# Screening crystals that contain selenium for a target volume per atom

We search 10 crystals that contain selenium for one with a volume per atom of 36.4 Å³, give or take 0.4 Å³, running PBE in GPAW 26.7.0 for one candidate at a time.

Each candidate comes with a known mean atomic mass, as follows:

\begin{tabular}{lrr}
\hline
candidate & structure & mean atomic mass (u) \\
\hline
Pb6TeSe3S2 & Cm & 139 \\
CaRuSeO2 & P4/mmm & 50 \\
PbSe & wurtzite & 143 \\
Ge4SeS3 & Cm & 58 \\
LiGaSe2 & Ama2 & 59 \\
Sn4Te2SeS5 & Cm & 81 \\
Ge2Pb2Te2SeS & Pmm2 & 116 \\
InTlCu2Se2S2 & P-4 & 84 \\
CdPb2Se3 & P-3m1 & 127 \\
Zr2HfTiSe8 & P-42m & 87 \\
\hline
\end{tabular}

The choice follows a trend from earlier results: in crystals that contain selenium, the mean atomic mass and volume per atom mostly rise together, so a higher mean atomic mass points to a larger volume per atom.

We begin the search at Pb6TeSe3S2, which yields 31.0 Å³.

The result lies below the target. Next is PbSe, whose mean atomic mass is higher (143 u), and it yields 36.6 Å³.

That settles it. This crystal is the one sought, found after two runs.